To find where the density of states near the Fermi level of ZrMoN2 (P-6m2) comes to 0.571 states/eV per atom, within 0.008 states/eV per atom, we vary the strain along [0001] under uniaxial stress and calculate each setting with PBEsol in VASP. Each candidate setting must come from this list: -1.2, 0, +1.2 and +2.4 %.

Starting at 0 %, we get 0.530 states/eV per atom.
Too low. To find the direction, we add a run at -1.2 % and obtain 0.573 states/eV per atom.
This one is within the tolerance, and the search finishes.